### Searching over biaxial strain in the (0001) plane for a target minimum direct gap in WMoSe4 (P-6m2)

The task is to find the biaxial strain in the (0001) plane at which WMoSe4 (P-6m2) has a minimum direct gap of 1.10 eV. A result within 0.02 eV counts. We use vdW-DF-cx in Quantum ESPRESSO. The crystal structures were relaxed beforehand, with PBE+D3(BJ). The available settings are -1.2, 0, +1.2 and +2.4 %. No values in between can be computed here.

First try: 0 %. This gives 1.34 eV. Too high. We need a second point to see which way the value moves. At +2.4 % it is 1.11 eV. That meets the tolerance. No further runs are needed.